Using GFN1-xTB in tblite, we searched for the strain along [100] under uniaxial stress at which the volume per atom of SiGe2Sn (P-4m2) came to 25.12 Å³, within 0.02 Å³. We were able to run the calculations at -3, -2, -1 and 0 % and at no other settings.

I started at 0 %, which gave 25.24 Å³. At this point the value was too high. From physics, stretching a crystal usually gives it more volume. Following this, -1 % was run next and gave 25.15 Å³. Moving in the same direction, the next run was made at -2 %, further on than before. It gave 25.07 Å³. The results for -2 % and -1 %, two neighbouring settings, bracketed 25.12 Å³, but neither was close enough. The search therefore ended without a match. -1 % was the closest, giving 25.15 Å³, and a straight line between the two points crossed the target near -1.4 %.